## Search for a target maximum zone-centre phonon frequency without LO shift among crystals of space group P4_2/mmc

I look among 12 crystals of space group P4_2/mmc for one with a maximum zone-centre phonon frequency without LO shift of 608.16 cm⁻¹, to within 20.00 cm⁻¹. Each candidate is calculated in turn with PET-OMat-S in UPET. Earlier calculations give the following volume per atom for the candidates:

```
candidate,volume per atom (Å³)
ZrH,13.086
PdS,19.322
PdO,12.855
NiSe,18.799
CuO,11.081
GaAuPd2,15.882
MgAuPd2,16.322
AgO,15.059
LiCuS,14.423
NiS,15.837
InAuPd2,17.252
PtS,19.015
```

My choice follows earlier results for crystals of space group P4_2/mmc, in which a larger volume per atom mostly came with a lower maximum zone-centre phonon frequency without LO shift.

The first crystal I calculate is NiSe, with a maximum zone-centre phonon frequency without LO shift of 303.51 cm⁻¹. Below target, so I go to GaAuPd2, with a smaller volume per atom of 15.882 Å³, and get 221.54 cm⁻¹. For GaAuPd2 the value went the wrong way despite its volume per atom, so the rule of thumb does not hold every time. The search continues. Since the value is too low, I pick PdO, whose volume per atom is smaller at 12.855 Å³. Result: 604.33 cm⁻¹. This is the crystal I was looking for, and the search ends after three runs.